Which of 8 crystals of space group Pm-3m that contain nitrogen has a minimum direct gap of 0.318 eV, to within 0.060 eV? The minimum direct gap is calculated for one candidate at a time, with LDA in FLEUR. The geometries come from an earlier relaxation with PBEsol. Each candidate is listed below together with its mean atomic mass, which is known in advance.

```
candidate  mean atomic mass (u)
Ca3AsN                       42
ScIn3N4                      56
Ca3PN                        33
ScAl3N4                      23
Ca3SbN                       51
Sr3SbN                       80
GaAl3N4                      26
Ca3BiN                       69
```

Earlier results for crystals of space group Pm-3m that contain nitrogen show that those with a higher mean atomic mass mostly have a smaller minimum direct gap, and we use this to guide the choice.

Our first candidate, Sr3SbN, gives 0.183 eV.

The value lies below the target, and the next choice is therefore Ca3BiN, with a lower mean atomic mass of 69 u. Its result is 0.303 eV.

That matches the target of 0.318 eV within the tolerance, and the search is complete after two runs.